Goal: a Debye temperature of 520.11 K ± 3.00 K for Ir (fcc), by varying the share of Ir replaced by Rh. Calculations: PET-OMAD-S, UPET. Runs are possible only at 0, 25, 50, 75 and 100 %.

Start at 0 %, which gives 462.06 K. Since the first run, at an end setting, already gave a value that is too low, only one side is left. Next: 25 %, giving 470.11 K. The trend is right but too small, so 50 % follows and gives 480.29 K. Still short of the target, so the next run goes further, to 75 %, and gives 494.90 K. Not far enough yet. Further on, at 100 %, the result is 519.22 K. The result is close enough to 520.11 K, so the search is complete after five runs.

Here are the runs in the order they were carried out.

| share replaced (%) | elastic Debye temperature (K) |
|---|---|
| 0 | 462.06 |
| 25 | 470.11 |
| 50 | 480.29 |
| 75 | 494.90 |
| 100 | 519.22 |